Here we search among crystals. There are 12 point defects in crystals that contain strontium to choose from. We want a defect formation energy of 14.1 eV (within 0.5 eV). Each calculation uses SevenNet with SevenNet-0+D3(BJ) and covers one candidate.

The table below lists the outward shift of the neighbours for each candidate. These values come from earlier calculations.

| candidate | crystal structure | defect | mean outward shift of neighbours (Å) |
|---|---|---|---|
| SrHfO3 | Pnma | Sr vacancy, cell of 39 atoms | 0.167 |
| Sr6AlGaN6 | P-6 | N vacancy (next to 1 Ga), cell of 27 atoms | -0.070 |
| BaSrTi2O6 | P4mm | O vacancy (site 4 of 4), cell of 29 atoms | 0.126 |
| SrZnSbF | P4/nmm | F vacancy, cell of 31 atoms | 0.161 |
| SrN6 | Fddd | N vacancy (2-fold site), cell of 55 atoms | -0.628 |
| BaSrHf2O6 | Cmmm | Hf vacancy, cell of 29 atoms | 0.071 |
| Ba3SrTa2O9 | P-3m1 | O vacancy (6-fold site), cell of 29 atoms | 0.012 |
| Sr2NCl | R-3m | Cl vacancy, +1% biaxial strain in the (0001) plane, cell of 27 atoms | 0.030 |
| SrSO3 | P2_1/m | O vacancy (site 1 of 2), cell of 29 atoms | -0.200 |
| Sr2Ta2O7 | Fd-3m | O vacancy (next to 4 Sr), cell of 43 atoms | 0.056 |
| NaSrIn3P4 | P-43m | P-on-In antisite, cell of 36 atoms | -0.452 |
| SrCaF4 | R-3m | Ca vacancy, cell of 23 atoms | 0.250 |

In earlier results for point defects in crystals that contain strontium, outward shift of the neighbours and defect formation energy mostly rise together. So we pick candidates by their outward shift of the neighbours.

The first candidate is the O vacancy in BaSrTi2O6. Its defect formation energy comes out at 5.1 eV.

Since the value is too low, a crystal with a larger outward shift of the neighbours is chosen next. This is the Ca vacancy in SrCaF4, with 0.250 Å, and it gives 14.0 eV.

This crystal is the one we were looking for.